## Search for the share of Mg replaced by Cd at which MgZnSe2 (P3m1) reaches a target lattice parameter a

For MgZnSe2 (P3m1), the share of Mg replaced by Cd is varied until the lattice parameter a comes within 0.003 Å of 4.074 Å, with each setting calculated in VASP at the PBE+D3(BJ)+U level. Only the settings 0, 33.3, 66.7 and 100 % are available for runs.

The first run is made at 100 % and gives 4.131 Å. Because the first run was placed at the end of the available range and its value was too high, the search is restricted to the settings on one side. The next run uses 33.3 %, and 4.088 Å is obtained. A straight line through the last two runs reaches the target at about 12 %. The nearest available setting, 0 %, is used next and gives 4.073 Å. This is within the tolerance around the target of 4.074 Å, and the search is ended after three runs.